The goal is the pressure that brings the lattice parameter c of Ti2CuW3 (C2) to 4.958 Å, with a tolerance of 0.005 Å. The runs use PET-OMAD-S in UPET 0.3.1. Our setup supports runs at 0, 3, 6 and 12 GPa only.

The search begins at 3 GPa, with a result of 4.981 Å.

The current result is too high, and pressure usually shortens the lattice parameters. The next run therefore uses 12 GPa and yields 4.911 Å.

A straight line through the two latest results meets the target near 6.0 GPa, so the next run uses 6 GPa and returns 4.957 Å.

This lies within the tolerance of the target, so the search ends here.